Biaxial strain in the (0001) plane required for a target density in Al2PN (P3m1)

The question addressed is at which biaxial strain in the (0001) plane the density of Al2PN (P3m1) comes to 2.779 g/cm³, within 0.004 g/cm³. It is answered with PBEsol calculations in the unnamed plane-wave code. Runs are possible only at the following settings: -0.75, 0, +0.75 and +1.5 %.

At 0 %, a value of 2.749 g/cm³ is obtained in the first run.

Because stretching a crystal usually lowers its density, and the value so far is too low, the search was moved to −0.75 %. A value of 2.777 g/cm³ was found.

The target of 2.779 g/cm³ is thereby met within the tolerance. No further runs are needed.